### Setting the mean nearest-neighbour distance of Si7SnC8 (Cm) through control of biaxial strain in the (001) plane

This section determines the biaxial strain in the (001) plane at which the mean nearest-neighbour distance of Si7SnC8 (Cm) reaches 1.8898 Å, within 0.0007 Å. The answer is obtained from PBEsol calculations in VASP 6.6.1. The available runs are restricted to the settings -1, -0.5, 0, +0.5 and +1 %.

A first calculation at 0 % gives 1.8934 Å. It is known that stretching a crystal usually moves its atoms apart. With the present value too high, the appropriate next setting is -1 %, and it gives 1.8864 Å.

The last two results, joined by a straight line, reach the target at roughly -0.51 %. At -0.5 %, the nearest available setting, the result is 1.8901 Å. This lies within the tolerance, and the search is complete after three runs.